Determination of the strain along [110] under uniaxial stress at which SrNbO3 (cubic perovskite) attains a target mean nearest-neighbour distance

The strain along [110] under uniaxial stress at which the mean nearest-neighbour distance of SrNbO3 (cubic perovskite) reaches 2.1911 Å, within 0.0006 Å, was sought by calculations at the PBE level with VASP. For this search, computations are limited to the settings -1.5, -1, -0.5 and 0 %.

The search was started at 0 %. The result was 2.1991 Å.

So far the result is too high. It is known that stretching a crystal usually moves its atoms apart. Accordingly, -0.5 % is chosen as the next setting, and 2.1951 Å is obtained.

According to a straight line through the last two runs, the target lies at about -1.00 %. The closest setting available, -1 %, gave 2.1911 Å.

The tolerance is met, and the search is concluded with three runs in total.